## Locating the shear strain between [100] and [010] that yields the required minimum direct gap in TaNbO5 (Cm)

This entry records a search for the shear strain between [100] and [010] that brings the minimum direct gap of TaNbO5 (Cm) to 2.584 eV, with a tolerance of 0.006 eV. Each run uses PBEsol in SIESTA 5.4.2. The settings open to calculation are limited to 0, +2.25, +4.5 and +6.75 %.

The search begins at 0 %, which gives 2.699 eV. With the first result too high at an end of the range, only one side of the settings was left to try. Setting +4.5 % came next and yielded 2.627 eV.

A linear estimate from the last two runs puts the target at roughly +7.2 %. The closest setting available is +6.75 %, and it gives 2.587 eV. The result is within the tolerance, and no further runs are needed.